To determine the pressure that gives Cd (hcp) a maximum zone-centre phonon frequency without LO shift of 117 cm⁻¹ (within 2 cm⁻¹), I performed calculations with LDA in CP2K. Calculations are available only at the following settings: 0, 2, 4 and 6 GPa.

The run at 0 GPa, with which I began, gives 112 cm⁻¹.

I began at one end of the range of settings, and the result there was too low. All remaining candidates lie on the opposite side, so the second run uses 2 GPa. It gives 123 cm⁻¹. Between 0 GPa and 2 GPa, which are adjacent among the available settings, the result passes through 117 cm⁻¹, but neither setting gives a value within the tolerance. I therefore report 0 GPa as the closest, with 112 cm⁻¹. Linear interpolation places the target at about 0.9 GPa.